### Pressure as a control parameter for the lattice parameter b of Al3Cu2Pt (Fmm2)

The target is a lattice parameter b of 8.327 Å for Al3Cu2Pt (Fmm2), within 0.005 Å. The corresponding pressure is located by a sequence of PBEsol calculations in VASP 6.6.1. Runs can be performed at 0, 1.5, 3 and 4.5 GPa and at no other settings.

A first calculation at 3 GPa gives 8.337 Å. The current value is too high. It is known that pressure usually shortens the lattice parameters. The search therefore moves to 4.5 GPa, which yields 8.313 Å. The target, 8.327 Å, lies between the results for 3 GPa and 4.5 GPa, which are neighbouring settings, but neither result is within the tolerance. The closest is 3 GPa, with 8.337 Å. A linear interpolation between the two results reaches the target at about 3.6 GPa.